**Finding the biaxial strain in the (001) plane that gives Ba2YNbO6 (Fm-3m) a target mean nearest-neighbour distance**

The task is to find the biaxial strain in the (001) plane that gives Ba2YNbO6 (Fm-3m) a mean nearest-neighbour distance of 2.2081 Å, to within 0.0009 Å. The runs use PET-MAD-S 1.6 in UPET. Calculations are available only at the following settings: -0.75, 0, +0.75 and +1.5 %.

The search begins at +1.5 %, with a result of 2.2250 Å. So far the result is too high. It is known that stretching a crystal usually moves its atoms apart. The search therefore continues with 0 % and obtains 2.2187 Å. The direction was right, the step too small. A run at -0.75 %, further on, gives 2.2077 Å. With this value inside the tolerance, no further runs are needed. Between the runs, an interpolation places 2.2081 Å at about -0.723 %.